Calculations with PBEsol, performed in GPAW, are used to determine the biaxial strain in the (110) plane at which the minimum direct gap of AlGa2As3 (P-4m2) equals 0.21 eV to within 0.03 eV. Calculations are available only at the following settings: 0, +1.5, +3 and +4.5 %.

A first calculation is made at 0 % and returns 0.80 eV. The first run used the extreme setting, and the value it gave is too high. Only settings on one side of the range remain, so +1.5 % is tried next. It gives 0.60 eV. A straight line through the last two results reaches the target at about +4.4 %. The nearest available setting, +4.5 %, gives 0.20 eV. This value satisfies the tolerance, and the search therefore ends.